The aim was to identify, among 11 crystals that contain zirconium, a crystal whose mean nearest-neighbour distance is 2.3577 Å to within 0.0100 Å, with each candidate calculated in turn by PET-OMat-S in UPET.

The previously known mean atomic masses of the candidates are collected in the following table.

| candidate | mean atomic mass (u) |
|---|---|
| ZrC (rock salt) | 51.6 |
| Zr2TaCo2Si3 (Cmc2_1) | 70.7 |
| ZrHf3N4 (I4/mmm) | 85.3 |
| Zr3AlC2 (P6_3/mmc) | 54.1 |
| ZrHfAs3Se (P4mm) | 95.6 |
| ZrCo2Si6 (P-3m1) | 42.0 |
| Zr2TaC3 (I4/mmm) | 66.6 |
| ZrO2 (I4_1/amd) | 41.1 |
| ZrTiWC2 (R3m) | 69.4 |
| Zr2Pb4Sb2O13 (Imm2) | 69.7 |
| ZrSiO4 (Imm2) | 30.6 |

Earlier results for crystals that contain zirconium show that those with a higher mean atomic mass mostly have a larger mean nearest-neighbour distance. This guides the choice among the candidates.

The first candidate is Zr3AlC2, with a calculated mean nearest-neighbour distance of 2.4172 Å.

The value lies above the target, and the next candidate, ZrC, has a lower mean atomic mass of 51.6 u. It yields 2.3548 Å.

The search therefore ends with this crystal, which is the one that was sought.